The aim was to find the pressure at which the band gap of NaCoO2 (R-3m) reached 2.40 eV, within 0.01 eV. Each run was an SCAN calculation in GPAW 26.7.0. The settings open to the runs were limited to 0, 5, 10, 15 and 20 GPa.

The starting point was 0 GPa, where the value came out as 2.26 eV. Because the first run had already used an extreme setting and its value was too low, the search could only move in one direction. The next run used 5 GPa, which gave 2.32 eV.

A linear estimate from the last two runs put the target at about 11.7 GPa, so the next run was at 10 GPa, the closest setting available. It gave 2.36 eV. The straight line through the two latest points met the target at about 15.0 GPa. At 15 GPa, the nearest available setting, the result was 2.40 eV. The result matched the target of 2.40 eV within the tolerance, and no further runs were made.